Task: find the biaxial strain in the (001) plane that brings the mean nearest-neighbour distance of InAlN2 (Cm) to 1.969 Å (tolerance 0.001 Å). Method: PBEsol, program: VASP. Runs can be carried out at -0.75, 0, +0.75 and +1.5 % and at no other setting.

At 0 %, the first run yields 1.959 Å. The value so far is too low. Since stretching a crystal usually moves its atoms apart, the next run uses +0.75 %. It gives 1.964 Å. Fitting a straight line to the last two runs gives roughly +1.50 %. The closest setting is +1.5 %, where the value is 1.969 Å. The deviation from the target 1.969 Å is within the tolerance. The search ends here.